This entry follows a search among 12 crystals of two elements for a minimum direct gap of 2.645 eV, to within 0.200 eV. Each candidate was calculated in turn with LAK in VASP. The candidates are listed below together with their mean atomic mass, which was already available.

```
candidate     structure  mean atomic mass (u)
Rb2O       antifluorite                  62.3
SnO2           P4_2/nmc                  50.2
Sn2O3            P2_1/c                  57.1
ZnSe        zinc blende                  72.2
OsTe2              Pa-3                 148.5
Na2O       antifluorite                  20.7
SiO2               Pa-3                  20.0
ZnTe        zinc blende                  96.5
InAs           wurtzite                  94.9
OsSe2              Pa-3                 116.1
B4C                R-3m                  11.1
RbI           rock salt                 106.2
```

Earlier results for crystals of two elements show that those with a higher mean atomic mass mostly have a smaller minimum direct gap. This guides the choice of the next candidate.

1. First in line is OsSe2. Its minimum direct gap is 0.578 eV.
2. The value falls short, which points to a crystal with a lower mean atomic mass. Next is Sn2O3 (57.1 u), giving 1.921 eV.
3. A straight line through the last two results puts the target at a mean atomic mass of about 25.3 u. Of the crystals left, Na2O comes nearest (20.7 u), and it gives 2.730 eV.

This crystal meets the target of 2.645 eV and is the one we wanted. The search took three runs.